Among 12 crystals that contain indium, we look for a minimum direct gap of 5.70 eV, within 0.20 eV. Calculations with mTASK in VASP test the candidates one after another. Structure relaxation was done separately, with r2SCAN.

We already have the mean atomic mass for all candidates:

| candidate | structure | mean atomic mass (u) |
|---|---|---|
| Al11InO17 | P6_3/mmc | 23.57 |
| Al3InP4 | Pmm2 | 39.96 |
| In7As6P | R3m | 91.73 |
| GaIn3P4 | Pmm2 | 67.26 |
| GaIn3Sb4 | Pmm2 | 112.65 |
| In2TeS | Pmn2_1 | 97.32 |
| Ga2In3As5 | Imm2 | 85.85 |
| Al2In3Sb5 | R3m | 100.72 |
| Ba3In2O6 | I4/mmm | 67.06 |
| InCuTe2 | P-4m2 | 108.39 |
| Al3InSb4 | Pmm2 | 85.35 |
| AlInO3 | R32 | 37.96 |

We can use a trend here. Earlier results for crystals that contain indium show that the minimum direct gap is mostly smaller where the mean atomic mass is higher. This points to the next candidate.

1. For GaIn3Sb4, the first candidate, the calculation gives 0.26 eV.
2. This falls short. A lower mean atomic mass should help, so Al11InO17 is tried. Its mean atomic mass is 23.57 u, its result 5.76 eV.

It meets the tolerance. This crystal is the answer, found after two runs.